## Worked exercise: setting the mean nearest-neighbour distance of In2Au (antifluorite) through the pressure

Using PBEsol in the unnamed code, we searched for the pressure at which the mean nearest-neighbour distance of In2Au (antifluorite) equalled 2.8153 Å within 0.0050 Å. The available settings were 0, 2, 4 and 8 GPa, and no calculations were made between or beyond them.

At 0 GPa, the first calculation gave 2.8292 Å.

At this stage the value was too high. It is known that pressure usually brings the atoms closer together. The search therefore continued with 2 GPa, and the result was 2.8043 Å. We found that the target of 2.8153 Å fell between the results for 0 GPa and 2 GPa, which were adjacent settings. Neither was within the tolerance. The best available setting was therefore 2 GPa, with 2.8043 Å, and a straight line between the two results suggested about 1.1 GPa.